# Determination of the strain along [0001] under uniaxial stress required for a given volume per atom of LaYAl2O6 (R32)

The question is at which strain along [0001] under uniaxial stress the volume per atom of LaYAl2O6 (R32) reaches 10.737 Å³, within 0.008 Å³. It is answered by calculations with PBE in Quantum ESPRESSO. At settings other than -2.4, -1.6, -0.8 and 0 %, no runs could be done.

Starting at 0 %, one obtains 10.791 Å³. It is known that stretching a crystal usually gives it more volume. With the current value too high, the search therefore moves to -1.6 %, where the result is 10.682 Å³. By a linear estimate based on the last two runs, the target lies at about -0.79 %. The next run is therefore at -0.8 %, with the result 10.737 Å³. This result is close enough to the target of 10.737 Å³, so the search stops here, after three runs in total.